Lattice parameter c of Mo2SiGe3 (Pm) as a function of pressure: locating a target value

The aim is to find the pressure at which the lattice parameter c of Mo2SiGe3 (Pm) reaches 8.45 Å, to within 0.01 Å. This is answered with PBE calculations in VASP. Runs may be carried out at 0, 5, 10 and 15 GPa, and at no other settings.

A first calculation at 0 GPa returns 8.59 Å. It is known that pressure usually shortens the lattice parameters. With the present value too high, the search therefore moves to 5 GPa, which returns 8.53 Å.

On a linear estimate from the two most recent runs, the target lies near 11.7 GPa. A run at 10 GPa, the nearest available setting, gives 8.47 Å. The last step went the right way but not far enough, so the next run is at 15 GPa, further on. It gives 8.41 Å. Linear interpolation between the results for 10 GPa and 15 GPa reaches the target of 8.45 Å at about 11.7 GPa, which is not an available setting. Neither neighbour lies within tolerance, and the nearer result is that of 10 GPa, at 8.47 Å.